Which share of Mg replaced by Nb brings the lattice parameter a of MgO (rock salt) to 4.203 Å? We accept results within 0.004 Å. Each run is done with the unnamed code at the HSE06 level. The list of possible settings is fixed: 0, 3.7, 6.25 and 12.5 %. Runs at other settings are not possible.

The first run, at 6.25 %, gives 4.236 Å.

This is too high. One run does not show which way to go, so we try 3.7 % next. It gives 4.222 Å.

Drawing a straight line through the last two results gives about 0.2 %. The next run is at 0 %, the nearest option. The result is 4.201 Å.

This value is close enough to the target of 4.203 Å. The search took three runs.